At which pressure does the volume per atom of BeS (zinc blende) reach 14.5 Å³, within 0.1 Å³? revPBE calculations in Quantum ESPRESSO 7.5 answer this. The entries for this crystal cover 0, 3, 6, 9 and 12 GPa and no other settings.

A first calculation at 0 GPa yields 14.8 Å³. So far the value is too high. It is known that pressure lowers the volume per atom. Accordingly 6 GPa is tried next and yields 13.9 Å³. Drawing a straight line through the last two runs puts the target near 2.0 GPa. The closest available setting is 3 GPa, which gives 14.3 Å³. Between the neighbouring settings 0 GPa and 3 GPa, the result crosses the target of 14.5 Å³, but both values miss the tolerance. Closest is 3 GPa, giving 14.3 Å³. A straight line through the two results meets the target at roughly 1.8 GPa.

The table below gives every run in the order it was made.

```
pressure (GPa)  volume per atom (Å³)
0                               14.8
6                               13.9
3                               14.3
```